The target is a density of 13.40 g/cm³ for HfN (rock salt), to within 0.03 g/cm³. The setting varied is biaxial strain in the (110) plane, and each run uses r2SCAN in the unnamed code. Calculations are available only at the following settings: -1.2, 0, +1.2 and +2.4 %.

At -1.2 %, the starting point, the result is 14.01 g/cm³. So far the result is too high, and stretching a crystal usually lowers its density. The search therefore moves to +1.2 %, which gives 13.59 g/cm³.

Drawing a straight line through the two latest results puts the target near +2.3 %. At +2.4 %, the nearest setting, the result is 13.38 g/cm³. Here the result is close enough to 13.40 g/cm³ to fall within the tolerance, which ends the search.